Picking a crystal by Debye temperature among crystals of space group Pmm2 that contain arsenic

Here's a search through 12 crystals of space group Pmm2 that contain arsenic for a Debye temperature of 281.5 K (tolerance 6.0 K). Each Debye temperature is a PBEsol calculation in VASP, done one candidate at a time.

For each candidate, the mean atomic mass is already available:

```
candidate     mean atomic mass (u)
GaTlAsP                         95
AlGaIn2As3P                     73
GaIn3As4                        89
GaAuAsP                         93
Al2In2Sb3As                     90
AlInAsP                         62
AlGa5As4P2                      61
Ga3InSbAs2P                     78
GaAl3As4                        56
AlIn5As5P                       84
Al2In2SbAsP2                    68
CaMgAsBr                        55
```

Looking at earlier results for crystals of space group Pmm2 that contain arsenic, those with a higher mean atomic mass tend to have a lower Debye temperature. I used that to pick candidates. The first calculation is for GaAl3As4. It gives 366.2 K. Too high. Moving to a higher mean atomic mass, the next candidate is AlGaIn2As3P (73 u), which gives 301.6 K. Going by a straight line through the last two results, the target sits at roughly 78 u in mean atomic mass. Next is Ga3InSbAs2P (78 u), the closest match left, at 300.0 K. That's too high, so next is a crystal with a higher mean atomic mass: AlIn5As5P, at 84 u. It gives 260.9 K. After four runs, I have to report that the search came up empty. The results and the search rule both point to a mean atomic mass somewhere between 78 u and 84 u, and there's no untried candidate in that interval. Ga3InSbAs2P's value of 300.0 K was the nearest we got.